**LiGaO2 (I4_1/amd): thickness of a film with (001) faces needed for a given minimum direct gap**

Looking for the thickness of a film with (001) faces that gives LiGaO2 (I4_1/amd) a minimum direct gap of 1.33 eV (within 0.04 eV). Using PBEsol in Quantum ESPRESSO 7.5. The available settings are 4.3, 6.4, 8.5 and 10.7 Å. Nothing in between can be run.

Run 1, at 8.5 Å, gives 2.09 eV.
Value too high so far. Direction unknown, so tried 6.4 Å. Got 1.93 eV.
Right direction, not far enough. Next: 4.3 Å. It gives 1.34 eV.
This meets the target of 1.33 eV. Done after three runs.